# Finding the biaxial strain in the (0001) plane that gives HgPbO3 (R32) the wanted density

The goal is to find the biaxial strain in the (0001) plane at which the density for HgPbO3 (R32) comes to 9.996 g/cm³, within 0.020 g/cm³. I ran PBE calculations in VASP 6.6.1 at several settings. Keep in mind that runs are only possible at -2, -1, 0, +1 and +2 %, so the answer has to be one of those settings.

Starting at 0 %, the result is 9.909 g/cm³.

As the value is too low and stretching a crystal usually lowers its density, the search shifts to -2 %. That run gave 10.071 g/cm³.

Going by a straight line through the previous two points, the target should be near -1.1 %. At -1 %, the nearest setting on offer, the result is 9.992 g/cm³.

That sits within the tolerance of the target, so no further runs are needed. Total: three runs.